Which biaxial strain in the (0001) plane gives GaAs (wurtzite) a strain normal to the plane of −0.56 %, within 0.06 %? Runs with PBEsol in GPAW 26.7.0 settle it. Calculations can be done at -1.5, -0.75, +0.75 and +1.5 % and at no other setting.

First run: −0.75 %, result 0.32 %. The value so far is too high. Since a crystal that is stretched in a plane usually gets thinner across it, the next setting is +0.75 %. It gives −0.31 %. A linear estimate from the last two runs puts the target near +1.35 %. The closest setting, +1.5 %, gives −0.60 %. The result lies within the tolerance, so no further run is needed.

For reference, the runs above are listed here in the order they were done.

```
strain (%)	normal strain (%)
-0.75	0.32
0.75	-0.31
1.5	-0.60
```